Among 9 crystals of space group P4/mmm that contain nickel, a crystal is sought whose density of states near the Fermi level is 0.824 states/eV per atom ± 0.040 states/eV per atom. Candidates are calculated one by one with LDA in SIESTA. Structures: relaxed with PBEsol prior to these calculations.

Values of mean atomic mass, already known for all candidates, are as follows.

| candidate | mean atomic mass (u) |
|---|---|
| Al3NiCu2 | 44 |
| MnFeNi6 | 58 |
| Ta4Co4NiRu | 112 |
| Al2NiRu | 53 |
| Al4CoNi3 | 43 |
| CoNiSi4 | 38 |
| Co2NiAg | 71 |
| MnAl2Ni3 | 47 |
| MnFeNi5Pd | 64 |

Among crystals of space group P4/mmm that contain nickel, a higher mean atomic mass has in earlier results mostly gone with a higher density of states near the Fermi level. The choice of candidates follows this rule. Al4CoNi3 is calculated first. Its density of states near the Fermi level is 0.456 states/eV per atom. The value is below the target, which calls for a higher mean atomic mass. MnFeNi6, at 58 u, gives 0.834 states/eV per atom. This crystal is the one sought, and the search ends after two runs.